The share of Ni replaced by Mn at which Fe2Co3Ni3 (Pmmm) reaches a given density

We seek the share of Ni replaced by Mn at which Fe2Co3Ni3 (Pmmm) has a density of 8.770 g/cm³, to within 0.008 g/cm³, and determine it with PET-OMat-S calculations in UPET 0.3.1. For this question the available settings are 0, 16.7, 83.3 and 100 %, and the answer must be drawn from among them.

The search starts at 16.7 %, where the calculation gives 8.651 g/cm³. That lies below the target, but from one point we cannot yet tell the direction. A second run at 100 % gives 8.618 g/cm³. The last step went the wrong way, so the next run is made on the other side, at 0 %. It gives 8.769 g/cm³. That is within the tolerance, and the search stops here.